The aim is a band gap of 0.31 eV, within 0.06 eV, among 8 crystals of space group Cc that contain carbon. Each candidate gets its own PBE calculation in GPAW. Known volumes per atom of the candidates, taken from earlier calculations:

<table>
<tr><th>candidate</th><th>volume per atom (Å³)</th></tr>
<tr><td>CO2</td><td>8.105</td></tr>
<tr><td>SiC3</td><td>7.493</td></tr>
<tr><td>GeTe4C</td><td>33.053</td></tr>
<tr><td>GeSe4C</td><td>27.172</td></tr>
<tr><td>SiGeCSO</td><td>17.345</td></tr>
<tr><td>SiC2N4</td><td>7.577</td></tr>
<tr><td>Si2CSO</td><td>16.153</td></tr>
<tr><td>Ge2CSO</td><td>18.278</td></tr>
</table>

Earlier results for crystals of space group Cc that contain carbon show that those with a larger volume per atom mostly have a smaller band gap. This guides the choice among the candidates.

The search starts with Ge2CSO, whose band gap comes out at 1.48 eV.

Too high. Next is GeSe4C, which has a larger volume per atom (27.172 Å³), giving 1.20 eV.

With the value too high, GeTe4C comes next for its larger volume per atom of 33.053 Å³, and it gives 0.32 eV.

This is the crystal we were looking for, so the search stops here.